Target: a density of states near the Fermi level of 0.436 states/eV per atom, within 0.040 states/eV per atom. Candidates: 13 crystals of space group P4/mmm that contain nickel. Method: PBE in FLEUR, one calculation per candidate.

For every candidate, the mean atomic mass is known in advance, as the table shows.

| candidate | mean atomic mass (u) |
|---|---|
| CoNiSi4 | 38.3 |
| Fe2NiIr | 90.7 |
| Al5Ni2Cu3 | 44.3 |
| Ni2AuSn | 108.3 |
| Al3Ni2 | 39.7 |
| CoNiRu2 | 79.9 |
| Fe7Ni | 56.2 |
| Mn4Ni5Pt | 70.8 |
| GaCd2Ni3 | 78.4 |
| Mn2CoNi | 56.9 |
| ZrNiSi2 | 51.5 |
| La2NiSiO6 | 46.1 |
| MnFe2Ni3 | 57.1 |

Earlier results for crystals of space group P4/mmm that contain nickel show that those with a higher mean atomic mass mostly have a higher density of states near the Fermi level, which helps guide the choice.

Candidate one is Al5Ni2Cu3, and it gives 0.227 states/eV per atom. That is too low, so a crystal with a higher mean atomic mass is next: Mn2CoNi, whose mean atomic mass is 56.9 u. It gives 0.748 states/eV per atom. The last two results, taken on a straight line, suggest a mean atomic mass of roughly 49.4 u. Nearest to that among the rest is ZrNiSi2 (51.5 u), giving 0.473 states/eV per atom. This is the crystal we were looking for, found after three runs.